Calculations with PBEsol in VASP are used to find the share of Zn replaced by Cd that gives SrHfZn4Sb4 (P2/m) a volume per atom of 26.237 Å³, with a tolerance of 0.200 Å³. Runs are available at 0, 25, 50, 75 and 100 % and at no intermediate or further settings.

The run at 25 % is the first and gives 23.976 Å³. This is too low. Since one run does not show which direction to go, a second run is made at 0 %. It gives 23.093 Å³. A straight line through the last two runs reaches the target at about 89 %. The nearest available setting is 100 %, which gives 26.288 Å³. The result is within the tolerance, which ends the search. In total, three runs were needed.